# Tuning the work function of Y2C (R-3m) by thickness of a film with (11-20) faces

Looking for the thickness of a film with (11-20) faces that gives Y2C (R-3m) a work function of 2.943 eV (within 0.001 eV). Using LDA in VASP 6.6.1. Note on geometry. Relaxed earlier with r2SCAN, a different method. We can compute at 5.3, 7.1, 8.9 and 10.7 Å and at no other settings.

Started at 7.1 Å. Result: 2.947 eV.

Over the target. A second setting is needed, 5.3 Å. Result is 3.144 eV.

Wrong direction. Next: 10.7 Å, on the other side. It gives 2.930 eV.

Between 7.1 Å and 10.7 Å, then. Ran 8.9 Å. Result: 2.944 eV.

This is within the tolerance of the target. The search ends.

The runs above, listed in order:

\begin{tabular}{lr}
\hline
thickness (Å) & work function (eV) \\
\hline
7.1 & 2.947 \\
5.3 & 3.144 \\
10.7 & 2.930 \\
8.9 & 2.944 \\
\hline
\end{tabular}